Calculations with GFN1-xTB in tblite 0.8.0 are used to find the biaxial strain in the (0001) plane that brings the mean nearest-neighbour distance of Al2AsP (R3m) to 2.363 Å within 0.002 Å. Calculations are available only at the following settings: -3, -2, -1 and 0 %.

At -2 %, the initial run gives 2.373 Å.
At this stage the result is too high. It is known that stretching a crystal usually moves its atoms apart. The search therefore moves to -3 %, where the value is 2.363 Å.
This is within the tolerance of the target, and the search ends.